### Finding the biaxial strain in the (0001) plane that gives AlFeBi2O6 (R3) a set band gap

At which biaxial strain in the (0001) plane does AlFeBi2O6 (R3) reach a band gap of 2.22 eV, within 0.01 eV? mBJ calculations in VASP answer this. All structures had been relaxed with r2SCAN first. The calculations can be run at 0, +1, +2 and +3 % and at no other setting.

The first run, at 0 %, gives 2.26 eV. With the extreme setting the value is too high, which leaves settings on one side only. +1 % comes next and gives 2.22 eV. This lies within the tolerance. Done after two runs.